The search covers 9 crystals of two elements. Goal: a band gap of 4.7 eV, within 0.3 eV. Each candidate is run separately with HSE06 in VASP.

Candidates with their known mean atomic mass:

| candidate | structure | mean atomic mass (u) |
|---|---|---|
| NbN | WC type | 53.5 |
| Al3W | I4/mmm | 66.2 |
| ZnO | P6_3/mmc | 40.7 |
| GeS2 | P4_12_12 | 45.6 |
| MgTe | P4_2/mnm | 76.0 |
| SiO2 | C222_1 | 20.0 |
| KN3 | R-3m | 20.3 |
| PbO2 | rutile | 79.7 |
| Li2O | Pnma | 10.0 |

For crystals of two elements, a higher mean atomic mass has mostly come with a smaller band gap in earlier results, and the choice uses this.

A first run on NbN returns a band gap of 0.0 eV.

To bring the value up, the next candidate has a lower mean atomic mass: Li2O (10.0 u). It returns 7.5 eV.

The last two points suggest, on a straight line, a mean atomic mass of about 26.2 u. With 20.3 u, KN3 is the closest remaining choice, giving 5.4 eV.

Too high. A crystal with a higher mean atomic mass comes next: ZnO, at 40.7 u. It gives 2.6 eV.

In total, four runs were made. Following the rule that guided the search, the results point to a mean atomic mass between 20.3 u and 40.7 u. No untried candidate has a mean atomic mass there. The closest one was KN3, at 5.4 eV. This ends the search without a match.